Screening crystals of three elements by maximum zone-centre phonon frequency without LO shift

Which of 9 crystals of three elements has a maximum zone-centre phonon frequency without LO shift of 605.00 cm⁻¹, within 20.00 cm⁻¹? You calculate the maximum zone-centre phonon frequency without LO shift for one candidate at a time with PET-OMat-S in UPET. Previous calculations supply the volume per atom of all candidates, listed below.

| candidate | structure | volume per atom (Å³) |
|---|---|---|
| Ta3VSi4 | Pmmm | 15.323 |
| Al6CuRu | P-6m2 | 15.521 |
| Fe3Co3Ni2 | Pmmm | 11.175 |
| Sc4Al3N7 | C2/m | 10.300 |
| Ti6AlNi | Pm-3 | 15.860 |
| TiV3O8 | Pmmm | 10.395 |
| Ge3Te2Se | C2/m | 25.613 |
| HfGeO3 | cubic perovskite | 13.754 |
| TlIr2Pb2 | P-3m1 | 22.604 |

The choice follows a trend from earlier results for crystals of three elements. Where the volume per atom is larger, the maximum zone-centre phonon frequency without LO shift is mostly lower. For Ta3VSi4, the first candidate, you obtain 401.37 cm⁻¹. Since the value falls short of the target, TiV3O8 comes next, with a smaller volume per atom of 10.395 Å³. It gives 770.31 cm⁻¹. A linear estimate from the last two results points to a volume per atom near 12.603 Å³. The closest remaining candidate is HfGeO3 (13.754 Å³), which yields 609.19 cm⁻¹. The value is close enough to 605.00 cm⁻¹, so this crystal is the answer.